Selection among crystals of space group I-4 of a crystal with a prescribed band gap

The following question is considered: which of 16 crystals of space group I-4 has a band gap of 4.5 eV, within 0.2 eV? The band gap is obtained with r2SCAN in GPAW, one candidate after another.

Earlier calculations provide the mean nearest-neighbour distance for every candidate. These values are collected in the following table.

```
candidate    mean nearest-neighbour distance (Å)
Zn2SiSnBi4                                  2.74
TiAlAgTe4                                   2.65
Ga4InP5                                     2.39
NaAl2AgSe4                                  2.48
Zn2SiSnAs4                                  2.43
ZnCdGe2As4                                  2.47
Ba2WMoO8                                    1.94
Ga4SiGeSe2                                  2.44
ZnCu2SiS4                                   2.21
NaAl2AgTe4                                  2.70
AlAsO4                                      1.70
ZnAlGaS4                                    2.28
AlGaAg2Te4                                  2.67
MgCdGe2As4                                  2.49
ZnCdSnPbAs4                                 2.55
GeSnSe4                                     2.40
```

Among crystals of space group I-4, earlier results indicate that the band gap is mostly smaller where the mean nearest-neighbour distance is larger. The candidates are selected with this in mind.

The calculation is first performed for TiAlAgTe4, yielding a band gap of 0.9 eV. A crystal with a smaller mean nearest-neighbour distance is needed because the last value is too low. The choice falls on Ba2WMoO8 (mean nearest-neighbour distance 1.94 Å), which gives 4.6 eV. This crystal is therefore the one that was sought, and the search ends.